The question is at which biaxial strain in the (111) plane the mean nearest-neighbour distance of CeO (rock salt) reaches 2.453 Å, within 0.001 Å. Calculations with PBEsol in VASP 6.6.1 provide the answer. Only the settings -1.5, -1, -0.5 and 0 % can be examined, as the runs are restricted to these values.

At 0 %, the initial run yields 2.457 Å.
It is known that stretching a crystal usually moves its atoms apart. As the result so far was too high, the search continued with -1 %, yielding 2.449 Å.
From the last two runs, a linear estimate puts the target at roughly -0.50 %. The closest setting that can be used is -0.5 %, where the value is 2.453 Å.
This meets the target: at -0.5 % the value is 2.453 Å, reached after three runs.

All runs mentioned in the preceding account are summarized below in their original order.

| strain (%) | mean nearest-neighbour distance (Å) |
|---|---|
| 0 | 2.457 |
| -1 | 2.449 |
| -0.5 | 2.453 |